### Using share of P replaced by As to steer NbP (I4_1md) toward a chosen lattice parameter c

This search concerns NbP (I4_1md): which share of P replaced by As gives a lattice parameter c of 11.5798 Å, within 0.0200 Å? Each run is a PBEsol calculation in the unnamed plane-wave code. The settings available for the runs are 0, 25, 50, 75 and 100 %, and no others.

At 25 %, the first result is 11.3646 Å. Too low so far. To learn which way to move, we add a run at 75 %, which gives 11.5180 Å. A linear estimate based on the last two runs gives 95 %. Next is 100 %, the closest available setting, with a result of 11.5921 Å. This meets the target of 11.5798 Å within the tolerance. The search is complete.